# Finding a target Young's modulus within crystals that contain lithium

The question is which of 14 crystals that contain lithium reaches a Young's modulus of 72.0 GPa, within 3.0 GPa. I compute the candidates one by one with PW91 in SIESTA. The table gives the mean nearest-neighbour distance of each candidate, taken from earlier calculations.

| candidate | mean nearest-neighbour distance (Å) |
|---|---|
| Li3As (Fm-3m) | 2.6694 |
| Li4Zr3Ti (I4mm) | 2.9872 |
| LiAg (CsCl type) | 2.7315 |
| Na3LiI4 (P-43m) | 2.9461 |
| LiMg (CsCl type) | 2.9749 |
| Li3Bi (Fm-3m) | 2.9247 |
| Li2In (Cmcm) | 2.8441 |
| Li2ZrTi (Imma) | 2.9258 |
| Li2TaNbO6 (R3) | 1.9457 |
| NaLiNb2O6 (R3) | 1.9738 |
| LiPt3 (Cu3Au type) | 2.7438 |
| Li2TiWO6 (R3) | 1.9083 |
| Li2MgPb (P6_3/mmc) | 2.8846 |
| LiLaAg2 (P4/mmm) | 3.1113 |

For crystals that contain lithium, a larger mean nearest-neighbour distance has mostly gone with a lower Young's modulus in earlier results, and this guided my choice. The first candidate is LiLaAg2, with a Young's modulus of 47.2 GPa. To bring the value up, I pick Li3Bi, with a smaller mean nearest-neighbour distance (2.9247 Å), and get 55.4 GPa. A linear estimate from the last two results points to a mean nearest-neighbour distance near 2.5469 Å. The closest remaining candidate is Li3As, at 2.6694 Å, which gives 72.3 GPa. It matches the target of 72.0 GPa, so the search ends with this crystal.